Here we go through 11 films that contain sulfur, calculating the maximum atomic spin moment of one at a time with PBE in GPAW, until one reaches 0.546 μB within 0.100 μB. Earlier calculations give the density of states near the Fermi level for every candidate, as listed here.

| candidate | crystal structure | film | DOS within 0.2 eV of the Fermi level (states/eV per atom) |
|---|---|---|---|
| Ti3SeS2(10-10) | – | 8 Å, Se at the surface | 0.915 |
| CeAsS(100) | P4/nmm | 5.9 Å | 1.450 |
| Ti5Se2S3(11-20) | – | 8 Å, Se at the surface | 0.684 |
| V2SO3(100) | – | 9 Å, S at the surface | 0.380 |
| Mn3Zn3Te4S2(10-10) | – | 11 Å, S at the surface | 0.450 |
| Mn2HgS3(100) | Imm2 | 6.1 Å | 0.170 |
| LiMnS2(11-20) | R-3m | 5.3 Å | 0.302 |
| KNi2S2(101) | I4/mmm | 11.0 Å | 0.984 |
| TiCrS2(10-10) | P-3m1 | 8.8 Å | 0.596 |
| CrS2(110) | I-42d | 7.2 Å | 0.330 |
| MnS2(001) | Pa-3 | 8.3 Å | 0.531 |

For films that contain sulfur, earlier results suggest that as the density of states near the Fermi level rises, the maximum atomic spin moment tends to fall. That helps in choosing which candidate to try.

First we calculate TiCrS2(10-10) and obtain 3.105 μB.

We need a lower value, so we choose CeAsS(100) with its higher density of states near the Fermi level of 1.450 states/eV per atom. It gives 0.417 μB.

We need a higher value, so we choose KNi2S2(101) with its lower density of states near the Fermi level of 0.984 states/eV per atom. It gives 0.603 μB.

This crystal is the one we were looking for.